The aim is to find, among 8 crystals that contain zirconium, one with a mean nearest-neighbour distance of 2.6922 Å within 0.0300 Å. Candidates are calculated one by one using WC in ABINIT. The table below gives the known mean atomic mass of every candidate.

```
candidate          structure  mean atomic mass (u)
SrZrO3      cubic perovskite                    45
ZrO2                I4_1/amd                    41
ZrRu               CsCl type                    96
BaSrZrTiO6             F-43m                    46
ZrSiC2                P6_3mc                    36
ZrS2                fluorite                    52
BaSrZr2O6             P4/mmm                    50
LiZrAlPd               F-43m                    58
```

Earlier results for crystals that contain zirconium show that those with a higher mean atomic mass mostly have a larger mean nearest-neighbour distance, and this guides the choice of the next candidate.

We begin with LiZrAlPd, which gives 2.7325 Å. Too high. The next choice is ZrS2, whose mean atomic mass of 52 u is lower, and it yields 2.6824 Å. This is the crystal the search was looking for, so it ends here.